# Finding the number of layers that gives MoSeS (P6_3mc) a chosen band gap

The aim is to find the number of layers at which MoSeS (P6_3mc) has a band gap of 1.63 eV, within 0.08 eV. The runs use r2SCAN+D3(BJ) in VASP 6.6.1. Runs can be made at 1, 2, 3 and 4 layers only.

The first run, at 3 layers, gives 0.22 eV.

The value is too low. With only one run, the direction is unclear. A run at 2 layers gives 0.86 eV.

The target is still further on. The next run is made at 1 layer. It gives 1.67 eV.

The result lies within the tolerance. No further runs were needed.